## Matching a given formation energy among crystals that contain aluminium

The formation energy of 14 crystals that contain aluminium is calculated one candidate at a time, with PBEsol in VASP 6.6.1, until one comes within 0.0800 eV/atom of -0.8426 eV/atom. The candidates and their volumes per atom, taken from earlier calculations, are as follows.

```
candidate           volume per atom (Å³)
AlBiO3 (R3c)                        11.0
Al4CoCu3 (P3m1)                     13.3
Sc2AlInN4 (Pmmm)                    10.9
AlGa3P4 (Cm)                        20.2
AlGa4N5 (R3m)                       11.2
AlCoNi4Si4 (Cmmm)                   11.0
SrAl2B2O7 (R32)                     14.0
Al2SnPbO6 (Pmm2)                    17.7
Zr3Ti3Al2Ni (Amm2)                  17.8
LaMg2Al3 (P6/mmm)                   21.5
Al4Ni2PtIr (Pmm2)                   12.9
Al2GaInSb2As2 (Pm)                  27.1
Zr4AlIn (P-6m2)                     20.8
Zr2Al3Ga3 (I-4m2)                   16.8
```

Previous results for crystals that contain aluminium show volume per atom and formation energy rising together in most cases, those with a larger volume per atom having a higher formation energy. This was used to direct the search. The first candidate is Al4CoCu3, with a calculated formation energy of -0.0054 eV/atom. Since the result is too high, Sc2AlInN4 is chosen next for its smaller volume per atom of 10.9 Å³. Its calculated value is -1.2411 eV/atom. A straight line through the last two results puts the target at a volume per atom of about 11.7 Å³. Of the remaining candidates, AlGa4N5 comes nearest, with 11.2 Å³, and gives -0.7933 eV/atom. This crystal is therefore the one sought.